### A search through crystals that contain titanium for a wanted value of band gap

We look for a crystal with a band gap of 2.073 eV, give or take 0.100 eV, among 10 crystals that contain titanium. The calculations use r2SCANh in VASP and are done for one candidate at a time. The structures were not relaxed with the same method: that step was done earlier with PBEsol. The table below lists the candidates with their mean atomic mass, which is already known.

\begin{tabular}{lr}
\hline
candidate & mean atomic mass (u) \\
\hline
HfTiO4 (P2/c) & 48.39 \\
Sr2ZrTiO6 (I4/m) & 41.03 \\
TiPtSn (half-Heusler) & 120.55 \\
TiPtGe (half-Heusler) & 105.19 \\
HfTiO4 (P-42\_1m) & 48.39 \\
TiO2 (P6\_3/mmc) & 26.62 \\
TiSiO4 (F-43m) & 23.32 \\
TiAg4Se2S2 (P-42\_1m) & 77.93 \\
Cs2TiCl6 (Fm-3m) & 58.49 \\
BaTiO3 (R3m) & 46.64 \\
\hline
\end{tabular}

For crystals that contain titanium, earlier results suggest that the band gap tends to be smaller when the mean atomic mass is higher. We let this guide the search.

Starting with TiPtSn, we find a band gap of 1.525 eV.

We are below the target, so we move to TiPtGe, with a lower mean atomic mass of 105.19 u. Its result is 1.728 eV.

A straight line through the last two results puts the target at a mean atomic mass of about 79.09 u. Of the remaining crystals, TiAg4Se2S2 comes nearest (77.93 u), and it gives 2.056 eV.

This crystal meets the requirement, and we stop here after three runs.